This section determines the share of Br replaced by Cl at which the band gap of CrBrO (single layer) reaches 1.53 eV, within 0.01 eV. The answer is obtained from r2SCAN calculations in the unnamed code. The available runs are restricted to the settings 0, 25, 50, 75 and 100 %.

A first calculation at 75 % gives 1.58 eV.

This is above the target, and a single run does not show in which direction to move. A second run is therefore made at 25 %. It gives 1.47 eV.

A straight line through the last two runs reaches the target at about 52 %. The nearest available setting is 50 %, which gives 1.53 eV.

The value is within the tolerance of the target, so the search stops here, after three runs in total.